### The in-plane stress of Ga2SbAs (Pmm2) and the biaxial strain in the (100) plane needed to hit the target

I wanted to find the biaxial strain in the (100) plane at which Ga2SbAs (Pmm2) has an in-plane stress of 2.38 GPa (tolerance 0.30 GPa), so I ran VASP with PBE at several settings. I can't choose the setting freely. The runs can be done at -2.4, -1.2, +1.2 and +2.4 % and at no other values.

The first calculation was at +1.2 %. It came out at 1.36 GPa. The last result was too low, and since more stretching needs more tensile stress, +2.4 % was the sensible next setting. That run gave 2.55 GPa. That falls within the tolerance, so I did not need further runs. It took two runs in all.